Finding a crystal with a chosen minimum direct gap among crystals of space group P4/mmm

The task is to find, among 10 crystals of space group P4/mmm, one with a minimum direct gap of 1.99 eV (within 0.10 eV). Candidates are calculated one by one using rSCAN in GPAW. Relaxation of the structures was done separately, with r2SCAN. The mean atomic mass of every candidate is already known and listed below.

| candidate | mean atomic mass (u) |
|---|---|
| ScAl2GaN4 | 28.1 |
| K2ICl | 60.1 |
| ScAl2BiO6 | 40.4 |
| In2ICl | 98.0 |
| LaAl2BiO6 | 49.8 |
| Pb2TeSe | 155.2 |
| SnPb3Te4 | 156.3 |
| Pb2TeS | 143.5 |
| ZrTiPb2O6 | 64.9 |
| HfSnO4 | 60.2 |

In earlier results for crystals of space group P4/mmm, the minimum direct gap was mostly smaller where the mean atomic mass was higher. This helps decide which candidate to try.

For Pb2TeS, the first candidate, the calculation gives 0.24 eV. Since the result is too low, we turn to In2ICl, which has a lower mean atomic mass (98.0 u). It gives 1.00 eV. The linear estimate is a mean atomic mass of about 38.7 u. ScAl2BiO6, whose mean atomic mass is 40.4 u, comes nearest and gives 2.80 eV. Drawing a straight line through the last two results, the target should lie near a mean atomic mass of 66.3 u. The closest remaining candidate is ZrTiPb2O6 (64.9 u), which gave 2.69 eV. The window for the mean atomic mass is 64.9 u to 98.0 u, based on the results so far and the rule guiding the search. Checked against the untried candidates, it comes up empty. The nearest value we found was 2.69 eV, for ZrTiPb2O6. The search ends without a match.